# Finding the biaxial strain in the (111) plane that gives Sn (diamond) its target strain normal to the plane

At which biaxial strain in the (111) plane does the strain normal to the plane of Sn (diamond) hit 0.55 %, within 0.10 %? We find out by running MACE-MPA-0 calculations in MACE. Keep in mind that the calculations can only be done at -1, -0.5, +0.5 and +1 %.

At +1 %, the first result is −1.08 %. So far the result is too low. We know that a crystal that is stretched in a plane usually gets thinner across it, so that points to +0.5 % as the next setting. It gives −0.54 %.

The straight line through the two most recent runs hits the target around −0.51 %. At −0.5 %, the nearest available setting, we get 0.54 %. This one is within tolerance. −0.5 % gives 0.54 % against a target of 0.55 %, found in three runs.